This record covers a search among 8 crystals that contain silicon for an effective hole mass of 2.61 mₑ within 0.09 mₑ. The effective hole mass of each candidate was calculated individually, using rSCAN in GPAW.

From earlier calculations, the band gap was available for every candidate:

```
candidate           band gap (eV)
ZnAl2SiAs4 (I-42m)            1.6
Si2Ge (P-3m1)                 0.8
ZnGa2SiAs4 (I-42m)            1.2
LuYSi2O7 (C2)                 5.4
ZnAlGaSiAs4 (I-4)             1.6
SiS2 (I-42d)                  3.5
YInSi2O7 (C2)                 4.4
CrSi2 (P6_422)                0.5
```

For crystals that contain silicon, earlier results indicated that the effective hole mass was mostly larger where the band gap was larger. The search made use of this.

YInSi2O7 was calculated first. Its effective hole mass came out at 2.48 mₑ. Too low. The next candidate, LuYSi2O7, had a larger band gap (5.4 eV) and gave 2.60 mₑ. This crystal matched the requirement, and the search ended after two runs.